### Screening crystals of space group Cmmm that contain boron by mean nearest-neighbour distance

Looking for a mean nearest-neighbour distance of 1.9944 Å within 0.0030 Å among 8 crystals of space group Cmmm that contain boron, calculating one candidate at a time with PBE in SIESTA 5.4.2.

We already have the mean atomic mass for all candidates, listed here:

| candidate | mean atomic mass (u) |
|---|---|
| YMg2B6 | 22.49 |
| Mn2GaB2 | 40.24 |
| Mn2AlB2 | 31.70 |
| Lu2CoRu5B4 | 79.79 |
| Mn2InB2 | 49.26 |
| LuMg2B6 | 32.05 |
| Mg2TiB6 | 17.93 |
| MgMn2B2 | 31.16 |

The choice is guided by earlier results for crystals of space group Cmmm that contain boron, where a higher mean atomic mass mostly came with a larger mean nearest-neighbour distance.

1. Starting with YMg2B6: 2.0537 Å.
2. The last result is above the target, so the search moves to a lower mean atomic mass. Mg2TiB6, with 17.93 u, gives 1.9923 Å.

So this crystal is the one the search was after. Done after two runs.